The target is a minimum direct gap of 0.71 eV, within 0.10 eV. The candidates are 9 films with (11-20) faces. One candidate at a time is calculated with PBEsol in the unnamed plane-wave code.

The table below lists one value per candidate. That value is the mean nearest-neighbour distance, taken from earlier calculations.

| candidate | crystal structure | film | mean nearest-neighbour distance (Å) |
|---|---|---|---|
| GaInTe2(11-20) | R-3m | 4.2 Å | 2.7889 |
| Cd2TeSe(11-20) | P3m1 | 13.3 Å | 2.6487 |
| GaInF6(11-20) | R-3 | 12.9 Å | 1.8957 |
| Al2GaP3(11-20) | P3m1 | 3.9 Å | 2.2883 |
| YAlInN3(11-20) | P3m1 | 9.7 Å | 2.0542 |
| GaHgSbTe(11-20) | R3m | 4.4 Å | 2.6352 |
| CdCN2(11-20) | R-3m | 15.9 Å | 1.4987 |
| Zn4TeSe2S(11-20) | P3m1 | 8.0 Å | 2.3681 |
| Al2O3(11-20) | R3m | 7.5 Å | 1.7942 |

Among films with (11-20) faces, a larger mean nearest-neighbour distance mostly goes with a smaller minimum direct gap. This rule comes from earlier results. It is used to pick the next candidate.

The search starts with GaInF6(11-20). The result is 3.15 eV.

The value is too high. The search moves to a larger mean nearest-neighbour distance. For GaInTe2(11-20), with 2.7889 Å, the result is 0.44 eV.

The linear estimate from the last two results is a mean nearest-neighbour distance of roughly 2.6999 Å. Cd2TeSe(11-20), with 2.6487 Å, is the closest of those left, and its result is 1.11 eV.

The search ends without a match. The results so far and the rule that guided the search place the wanted mean nearest-neighbour distance between 2.6487 Å and 2.7889 Å. No untried candidate has a mean nearest-neighbour distance in that range. The closest result was that of GaInTe2(11-20), at 0.44 eV.